**Search for a target effective electron mass among crystals that contain nitrogen**

This entry documents a search among 8 crystals that contain nitrogen for an effective electron mass of 0.132 mₑ (tolerance 0.030 mₑ), evaluating candidates individually with r2SCAN in the unnamed code. The table below lists, for each candidate, the minimum direct gap obtained in earlier calculations.

```
candidate,structure,minimum direct gap (eV)
La2SeNF,C2/m,2.7
BeSiN2,Pna2_1,6.0
ScAlN2,Pna2_1,3.5
Sc3GaInN5,R3m,2.1
GeSn2N4,P2_1/m,1.0
Al2BN3,P6_3mc,5.1
YSc3Al2N6,C2,1.8
B2PN,P3m1,1.1
```

The choice of candidate is guided by earlier results for crystals that contain nitrogen: where the minimum direct gap is larger, the effective electron mass is mostly larger as well. The first calculation, for YSc3Al2N6, yields 0.341 mₑ. The value is above the target. Next comes a crystal with a smaller minimum direct gap: GeSn2N4, at 1.0 eV. Its result is 0.150 mₑ. As the result falls within the tolerance, this crystal is the one the search was for.